## Finding the pressure that gives HC4NCl (P-1) the wanted band gap

We look for the pressure that brings the band gap of HC4NCl (P-1) to 1.25 eV, to within 0.02 eV, calculating with LDA in SIESTA 5.4.2. The calculations start from structures that had already been relaxed with HSE06+D3. Only the settings 0, 2, 4 and 6 GPa were available for the calculations.

We start at 0 GPa, which gives 1.63 eV.
With the first run at an extreme setting and its value too high, every remaining setting lies on one side of it. Of these, we take 4 GPa next, and it gives 1.34 eV.
The straight line through the last two points meets the target at roughly 5.2 GPa. At 6 GPa, the closest available setting, the result is 1.25 eV.
The result is within the tolerance, so the search is complete after three runs in total.